# Which pressure brings NbBiO4 (Cmmm) to the wanted volume per atom?

We look for the pressure at which the volume per atom of NbBiO4 (Cmmm) reaches 13.9 Å³, within 0.1 Å³, and answer this with PBEsol calculations in GPAW 26.7.0. We restrict the search to 0, 4, 8, 12 and 16 GPa, since the setup allows runs at these settings only.

The first run, at 16 GPa, gives 12.9 Å³. The current value is too low, and pressure lowers the volume per atom. The next run therefore uses 12 GPa and returns 13.1 Å³.

A straight line through the last two runs reaches the target at about -4.0 GPa. The nearest available setting is 0 GPa, and it gives 14.0 Å³. The value is close enough to 13.9 Å³, so no further runs follow.